Which of these 9 crystals of space group P2/m that contain copper has a density of states near the Fermi level of 1.325 states/eV per atom, to within 0.040 states/eV per atom? We find out by calculating candidates one after another with LDA in SIESTA 5.4.2. The volume per atom for each candidate is already known from earlier calculations:

| candidate | volume per atom (Å³) |
|---|---|
| Co4NiCu2Ru | 10.700 |
| Al2CuAg | 14.356 |
| Cu3PtSn4 | 18.474 |
| CuAu3Sn4 | 20.943 |
| CoNi2Cu | 10.201 |
| Al2CuPt | 13.610 |
| Co2CuAg3 | 13.470 |
| Co4NiCu2Pt | 11.004 |
| Co4NiCu2Ir | 10.855 |

The choice is guided by earlier results for crystals of space group P2/m that contain copper, where a larger volume per atom usually came with a lower density of states near the Fermi level.

The first candidate is Cu3PtSn4, and its density of states near the Fermi level comes out at 0.324 states/eV per atom. Too low. Next is Co4NiCu2Pt, whose volume per atom is smaller at 11.004 Å³, and it gives 1.201 states/eV per atom. Since the value is too low, we try CoNi2Cu, which has a smaller volume per atom of 10.201 Å³. Result: 1.313 states/eV per atom. This crystal fits the requirement, which wraps up the search after three runs.